Finding the share of N replaced by C that gives Hf3Nb5N8 (Amm2) a chosen formation energy

Which share of N replaced by C gives Hf3Nb5N8 (Amm2) a formation energy of -1.017 eV/atom, within 0.040 eV/atom? Calculations with PBE, carried out in SIESTA, settle this. No settings other than 0, 25, 62.5, 87.5 and 100 % can be run.

The first setting tried is 0 %. It gives -1.508 eV/atom. The first run used an extreme setting, and its value was too low. Only settings on one side therefore remain. The next run uses 25 %. It gives -1.348 eV/atom. A straight line through the last two runs reaches the target at about 77 %. The nearest available setting is 87.5 %, which gives -0.900 eV/atom. Fitting a straight line through the last two runs suggests about 71 %. At 62.5 %, the nearest available setting, the value is -1.088 eV/atom. The settings 62.5 % and 87.5 % are neighbours, and their results enclose the target of -1.017 eV/atom. Both fall outside the tolerance. Of the two, 62.5 % is closer, with -1.088 eV/atom. The target would be reached at about 72 % on a straight line between them.

The following table summarizes every run in chronological order.

```
share replaced (%)  formation energy (eV/atom)
0                                       -1.508
25                                      -1.348
87.5                                    -0.900
62.5                                    -1.088
```